To find a crystal with a minimum direct gap of 0.5 eV, within 0.1 eV, among 15 crystals of space group R3m, we calculate the minimum direct gap of the candidates one by one, with HSE06 in the unnamed plane-wave code. For the structures themselves we relied on a previous relaxation with PBE. For every candidate we already have the mean atomic mass, and the table gives it.

| candidate | mean atomic mass (u) |
|---|---|
| Zn2Al2CdO6 | 35.7 |
| Zn2In2CdO6 | 51.7 |
| SiC3 | 16.0 |
| Li4CuAgP2 | 32.6 |
| Zn2Ga2CdO6 | 43.5 |
| Al2Ga2SbAs3 | 67.5 |
| HgSnCO | 86.8 |
| Al2Ga3AsP4 | 46.2 |
| GaInN2 | 53.1 |
| HgCdTe2 | 142.1 |
| Zn2Pb2Te3Se | 125.9 |
| SnC | 65.4 |
| In4CdAs4S | 90.3 |
| Al4SbAsP2 | 45.8 |
| GaInAs2 | 83.6 |

For crystals of space group R3m, earlier results suggest that where the mean atomic mass is higher, the minimum direct gap is mostly smaller. That points us toward the next candidate.

The first candidate is Al2Ga3AsP4, and its minimum direct gap comes out as 2.2 eV. We are above the target, so we move to a higher mean atomic mass and take In4CdAs4S (90.3 u). The result is 0.3 eV. Treating the last two results as lying on a straight line, we expect the target near a mean atomic mass of 85.7 u. We take HgSnCO, whose mean atomic mass of 86.8 u is closest, and get 0.3 eV. Too low. The next candidate, GaInAs2, has a lower mean atomic mass of 83.6 u and gives 0.2 eV. GaInAs2 did not behave as the rule of thumb predicts, since its result moved away from the target. So the mean atomic mass is not everything, and we continue. We are below the target, so we move to a lower mean atomic mass and take SnC (65.4 u). The result is 1.5 eV. A straight line through the last two results puts the target at a mean atomic mass of about 79.4 u. Of the remaining candidates, Al2Ga2SbAs3 comes nearest (67.5 u), and it gives 0.5 eV. With this crystal the target of 0.5 eV is met, and the search ends after six runs.